Finding a crystal with a chosen minimum direct gap among crystals that contain selenium

This section describes a search over 11 crystals that contain selenium. The target is a minimum direct gap of 2.97 eV, with a tolerance of 0.09 eV, and each minimum direct gap is computed with r2SCAN+D4 in VASP, one candidate at a time. Before these calculations, the structures were relaxed with a different method, r2SCAN+D3(BJ). The table below lists the mean atomic mass of each candidate, which is already known.

| candidate | mean atomic mass (u) |
|---|---|
| Bi3SbTeSe3S2 (Cm) | 117.73 |
| In8Se7S (Pm) | 93.96 |
| GaInSeS (Cm) | 73.89 |
| Sb2Se3 (Pnma) | 96.09 |
| La2SeCl2F2 (R-3m) | 66.53 |
| Ga4TeSe3 (P3m1) | 80.43 |
| Ga5In3Se6S2 (P3m1) | 76.94 |
| In6Se5S (Cm) | 92.99 |
| Ga2TeSe (R3m) | 86.50 |
| TeSeO6 (C2) | 37.82 |
| In4SeS3 (P1) | 79.30 |

In crystals that contain selenium, as earlier results show, the minimum direct gap mostly decreases as the mean atomic mass becomes higher. This served as our guide in the search.

Our first candidate, Ga4TeSe3, gives a minimum direct gap of 1.02 eV. Since the value is too low, the next choice is TeSeO6, with a lower mean atomic mass of 37.82 u. Its result is 2.98 eV. This crystal is the one the search was after. Finding it took two runs in total.